At which strain along [100] under uniaxial stress does the uniaxial stress of HfSnO4 (Cmmm) come to -8.219 GPa, within 0.800 GPa? This is determined here with optB88-vdW calculations carried out in CP2K. It should be kept in mind that the runs are restricted to the settings -2.4, -1.2, +1.2 and +2.4 %.

As a starting point, a run at +2.4 % yields 7.097 GPa. So far the value is too high. Since more stretching needs more tensile stress, the next setting should lie on the side that corrects this, and +1.2 % was chosen. It gave 3.682 GPa. The last two runs define a straight line that crosses the target at about -3.0 %. Of the available settings, -2.4 % is closest, and it yields -8.051 GPa. This is close enough to the target to end the search, which took three runs in total.